Candidates are drawn from 11 crystals that contain strontium, and for each in turn the minimum direct gap is calculated with PBE+D3(BJ) in VASP 6.6.1. The aim is a value of 4.06 eV, within 0.20 eV. The geometries were taken from an earlier relaxation with PBE.

The known mean atomic masses of the candidates are as follows.

| candidate | mean atomic mass (u) |
|---|---|
| K5Sr2P3 (Fmmm) | 46.37 |
| SrCaGe (Pnma) | 66.78 |
| Na2SrSnO4 (P-6m2) | 39.54 |
| SrCaTeS (R3m) | 71.84 |
| SrLi8CdB4O12 (P2/m) | 18.88 |
| SrCaLi8B4O12 (P2/m) | 16.09 |
| SrMgF4 (Cmc2_1) | 31.32 |
| Sr2ClF3 (R3m) | 44.61 |
| K5Sr2As3 (I4/mmm) | 59.55 |
| BaSrLi8B4O12 (Cmmm) | 19.83 |
| SrLi8MgB4O12 (P2/m) | 15.49 |

Among crystals that contain strontium, a higher mean atomic mass has mostly gone with a smaller minimum direct gap in earlier results, and the choice is guided by this. SrCaTeS is taken first. Its minimum direct gap is 2.29 eV. The result falls short of the target. The next candidate is therefore K5Sr2As3, whose mean atomic mass is lower at 59.55 u, and it yields 0.21 eV. The value for K5Sr2As3 departs from the target rather than approaching it, so the mean atomic mass is only a partial guide. With the result below the target, BaSrLi8B4O12 follows, having a mean atomic mass of 19.83 u, which is lower. Its result is 4.07 eV. With the target of 4.06 eV met within the tolerance, the search ends here, after three runs, with this crystal.